The target is a maximum zone-centre phonon frequency without LO shift of 325 cm⁻¹, within 20 cm⁻¹, and the candidates are 9 crystals that contain selenium. Calculations with MACE-MPA-0 in MACE are run for one of them at a time.

Each candidate's mean atomic mass is known in advance. Here they are.

| candidate | mean atomic mass (u) |
|---|---|
| Li5TaSe5 (C2/m) | 56 |
| ZnHgPb6Se8 (P2/m) | 134 |
| BeSeO4 (I-4) | 25 |
| CuGeSe3 (R3c) | 75 |
| Cd6TeSe4S (P3m1) | 96 |
| Fe2GeSeS2 (Pc) | 55 |
| Ba4Te3Se (Pm-3m) | 126 |
| MgSe (zinc blende) | 52 |
| BiPSe2O2 (Cmmm) | 72 |

In earlier results for crystals that contain selenium, the mean atomic mass and the maximum zone-centre phonon frequency without LO shift mostly move in opposite directions: a higher mean atomic mass tends to come with a lower maximum zone-centre phonon frequency without LO shift. This informs which candidate we take.

First we calculate CuGeSe3 and obtain 163 cm⁻¹. The value falls short, so we go to MgSe, whose mean atomic mass of 52 u is lower. We obtain 252 cm⁻¹. Treating the last two results as lying on a straight line, we expect the target near a mean atomic mass of 33 u. We take BeSeO4, whose mean atomic mass of 25 u is closest, and get 845 cm⁻¹. After three runs, the search ends without a match. Going by the results so far and the rule we used to guide the search, the crystal we want should have a mean atomic mass between 25 u and 52 u. None of the untried candidates lies in that interval. The closest result was that of MgSe, at 252 cm⁻¹.